We used VASP with PBEsol to work out which pressure gave YS (rock salt) a Fermi velocity of 9.154 ×10⁵ m/s, allowing 0.006 ×10⁵ m/s either way. Only the settings 0, 0.5, 1 and 1.5 GPa are admissible for the calculations.

The first run, at 0 GPa, gave 9.025 ×10⁵ m/s. That first run, at the outermost setting, gave a value that was too low. Nothing lay past it, so we went the other way to 1 GPa, and the result was 9.112 ×10⁵ m/s. A straight line through the last two runs reached the target at about 1.48 GPa. The nearest setting available was 1.5 GPa, and it gave 9.154 ×10⁵ m/s. That fell inside the tolerance, and we were done after three runs.